# Finding a wanted transverse speed of sound among crystals that contain nickel

Among 10 crystals that contain nickel, I wanted to find one with a transverse speed of sound of 3.596 km/s, allowing 0.040 km/s. Rather than calculating all of them, I computed the transverse speed of sound with PBEsol in VASP for one candidate after another.

For each candidate the mean atomic mass is already known. It is listed in the following table.

```
candidate  structure  mean atomic mass (u)
NiAsSe         P2_13                  70.9
MnNiAs2O6        R3m                  35.9
InNi2Cu       P4/mmm                  73.9
Al3CoNiRu       P4mm                  49.9
ZrNiRuSi2      I-4m2                  61.4
ZrNiGe2       P4/nmm                  73.8
NbNi4           I4/m                  65.5
Ni2Si         I4/mmm                  48.5
NiAgIr2       P4/mmm                 137.8
Al4Ni3Ru       Im-3m                  48.1
```

To choose among the candidates, I rely on a trend seen in earlier results for crystals that contain nickel: where the mean atomic mass is higher, the transverse speed of sound is mostly lower.

1. The first candidate is ZrNiRuSi2, with a transverse speed of sound of 3.721 km/s.
2. This is too high, so I turned to a crystal with a higher mean atomic mass: NiAsSe, whose mean atomic mass is 70.9 u. It gives 2.938 km/s.
3. A linear estimate from the last two results places the target near a mean atomic mass of 62.9 u. The closest remaining candidate is NbNi4 (65.5 u), which gives 2.938 km/s.

The search therefore ends without a match. Taken together with the rule I followed in choosing candidates, the results so far place the wanted crystal at a mean atomic mass between 61.4 u and 65.5 u, yet none of the candidates I have not tried falls in that interval. The nearest result came from ZrNiRuSi2, at 3.721 km/s.